### How to tune the mean nearest-neighbour distance of CuI (zinc blende) through the share of I replaced by Cl

At which share of I replaced by Cl does the mean nearest-neighbour distance of CuI (zinc blende) reach 2.57 Å? We allow a tolerance of 0.01 Å and find the answer with PBEsol calculations in VASP. The settings available to us are limited to 0, 25, 50, 75 and 100 %, so the search has to stay within these values.

As a starting point we choose 25 %, and the calculation gives 2.43 Å. So far the value is too low. To learn which way to move, we need a second point, and we take it at 0 %. The result is 2.57 Å. This is within the tolerance, so we stop. In total the search needed two runs.